The aim is to find the pressure at which Mg2AsTe2 (P6_3/mmc) has a density of 4.906 g/cm³ (tolerance 0.030 g/cm³). Calculations were run with TPSS in VASP 6.6.1. The available settings are limited to 0, 1.5, 3 and 6 GPa.

At 3 GPa, the starting point, the result is 5.248 g/cm³. The current value is too high, and pressure raises the density. The search therefore continued with 1.5 GPa, which produced 5.108 g/cm³. On a straight-line estimate the target falls at about -0.7 GPa, so the next run is at the nearest setting, 0 GPa. It gives 4.886 g/cm³. That lies close enough to 4.906 g/cm³, and the search stops after three runs.